The aim here is to find the pressure at which SrRuO3 (cubic perovskite) has a volume per atom of 12.0 Å³, to within 0.1 Å³, using MACE-MPA-0 in MACE. The calculations are limited to a fixed set of settings, namely 0, 2.5, 5 and 10 GPa.

Our first run is at 0 GPa and gives 12.6 Å³.
It is well established that pressure lowers the volume per atom. With the current value too high, the sensible next choice is 5 GPa, and it yields 12.3 Å³.
A linear estimate from the last two results puts the target near 10.0 GPa. We therefore run at 10 GPa, the closest available setting, and obtain 12.0 Å³.
That is within the tolerance, so the search stops here.